optB88-vdW calculations in CP2K 2026.2 locate the strain along [0001] under uniaxial stress that gives HfSiC2 (R3m) a density of 7.225 g/cm³, within 0.007 g/cm³. The setup permits calculations at -2, -1, 0, +1 and +2 % and at no other settings.

We start at +1 % and obtain 7.259 g/cm³. The current result is too high, and stretching a crystal usually lowers its density. The search therefore tries +2 % next and obtains 7.221 g/cm³. The result lies within the tolerance, which ends the search after two runs. An interpolation between runs puts the exact value of 7.225 g/cm³ near +1.89 %.